**Adjusting biaxial strain in the (100) plane to reach a specified mean nearest-neighbour distance in TaWC2 (P4/mmm)**

For TaWC2 (P4/mmm), the biaxial strain in the (100) plane is varied until the mean nearest-neighbour distance comes to 2.2189 Å, within 0.0008 Å. The calculations use PBE in GPAW. Calculations are limited to 0, +1.2, +2.4 and +3.6 %.

At 0 %, the result is 2.2101 Å. Value too low. The correction follows from the fact that stretching a crystal usually moves its atoms apart, so +1.2 % is run next and gives 2.2137 Å.

From the last two runs, a linear estimate gives roughly +2.9 %. The closest setting that can be used is +2.4 %. It yields 2.2190 Å. This matches the target within tolerance. Three runs in total.